Which share of Ni replaced by Pt gives NiSe2 (CdI2 type) the lattice parameter c we want

The question here is at which share of Ni replaced by Pt the lattice parameter c of NiSe2 (CdI2 type) reaches 5.087 Å, within 0.008 Å. We answer it with rVV10 calculations in the unnamed code. Runs can only be done at the following settings: 0, 33.3, 66.7 and 100 %.

At 0 %, the first calculation gives 4.992 Å. The first run already used the setting at one end of the range, and the result came out too low. That leaves only the settings on one side, so the next run uses 33.3 %, which gives 5.045 Å. A straight line through the last two runs reaches the target at about 60 %. The nearest available setting is 66.7 %, which gives 5.092 Å. This is close enough to the target of 5.087 Å, which ends the search after three runs.